Task: find the share of H replaced by F at which the lattice parameter c of MoH (P4_2/mmc) reaches 4.360 Å, within 0.020 Å. Calculations use PBE in SIESTA 5.4.2. The calculations cover 0, 6.25, 12.5 and 25 %. No other settings are available.

First run, at 6.25 %: 4.403 Å. The value is above target. To find the direction, we run at 12.5 %. Result: 4.432 Å. That step moved away from the target. A run on the other side, at 0 %, gives 4.348 Å. This is within the tolerance. The search ends after three runs.